**Picking out one of the crystals that contain phosphorus by its band gap**

Target: a band gap of 1.960 eV, within 0.040 eV, among 10 crystals that contain phosphorus. Each candidate is calculated separately with HSE06 in the unnamed code. All structures come from an earlier relaxation with r2SCAN.

Here is the known mean atomic mass for every candidate:

| candidate | structure | mean atomic mass (u) |
|---|---|---|
| B4AsP3 | R3m | 26.39 |
| ZnSnP2 | I-42d | 61.51 |
| AlIn2P3 | Imm2 | 58.26 |
| Ga2In2AsP3 | R3m | 67.12 |
| HfCu2P2 | P-3m1 | 73.51 |
| InP | zinc blende | 72.90 |
| Ga4AsP3 | R3m | 55.84 |
| In4AsP3 | R3m | 78.39 |
| Cd2SiSnP4 | I-4 | 61.94 |
| Al4AsP3 | R3m | 34.47 |

Past results on crystals that contain phosphorus point one way. A higher mean atomic mass usually comes with a smaller band gap, and that helps decide what to try. The first run is for Al4AsP3: 2.018 eV. The result is above the target, so the next candidate should have a higher mean atomic mass. Ga4AsP3 has 55.84 u and comes out at 2.048 eV. With Ga4AsP3, the result moved off target despite its mean atomic mass. The search goes on. Being too high, this points towards a higher mean atomic mass. The candidate AlIn2P3, with a mean atomic mass of 58.26 u, gives 2.135 eV. Against the rule of thumb, AlIn2P3 moved away from the target. Mean atomic mass is a guide, not the whole story. Since the result is above the target, a crystal with a higher mean atomic mass is chosen next. This is Cd2SiSnP4, whose mean atomic mass is 61.94 u, and it gives 1.968 eV. This result fits, so this crystal is the answer and the search ends.